Search among crystals that contain indium for a target volume per atom

The aim was to find which of 12 crystals that contain indium had a volume per atom of 23.74 Å³, within 0.60 Å³. The volume per atom was calculated for one candidate at a time with PBEsol in Quantum ESPRESSO.

The table below gives the known mean atomic mass of each candidate.

| candidate | mean atomic mass (u) |
|---|---|
| Ga4InSbP4 (R3m) | 64 |
| In4Sb2PN (R3m) | 93 |
| Al2GaInSbAsP2 (Cm) | 62 |
| Al2GaInSe6 (P1) | 71 |
| ScIn5N6 (P-4m2) | 59 |
| ScIn5N6 (Cm) | 59 |
| Ga2InHg3C3 (P-62m) | 99 |
| AlIn3N4 (Cm) | 53 |
| AlIn2P3 (Imm2) | 58 |
| InBi (rock salt) | 162 |
| InBAs2 (Cm) | 69 |
| GaIn2Sb2As (Pmn2_1) | 103 |

Candidates were chosen using a trend seen in earlier results for crystals that contain indium, where a higher mean atomic mass mostly came with a larger volume per atom.

1. First, In4Sb2PN was calculated, giving 26.85 Å³.
2. To bring the value down, a lower mean atomic mass was needed. Al2GaInSe6, with a mean atomic mass of 71 u, came next and gave 25.51 Å³.
3. The result was above the target, and the next candidate was chosen with a lower mean atomic mass. This was Al2GaInSbAsP2 (62 u), which gave 24.07 Å³.

The search ended here, since this crystal was the one being looked for.